The goal is a maximum zone-centre phonon frequency without LO shift of 470.5 cm⁻¹ for MoS2 (single layer), within 1.0 cm⁻¹. We vary the biaxial strain in its plane and calculate with LDA in VASP. Calculations are available only at 0, +1.5, +3 and +4.5 %.

We start at 0 %. This gives 477.6 cm⁻¹. The search began at an end of the available settings. That result exceeds the target. The next candidate is +3 %, on the only side left. It yields 463.1 cm⁻¹. Drawing a straight line through the last two results points to about +1.5 %. At the nearest setting, +1.5 %, the result is 470.9 cm⁻¹. The target is reached within the tolerance. In total, three runs were made.

The runs are summarized below in the order performed.

| strain (%) | max. phonon at Γ, no LO shift (cm⁻¹) |
|---|---|
| 0 | 477.6 |
| 3 | 463.1 |
| 1.5 | 470.9 |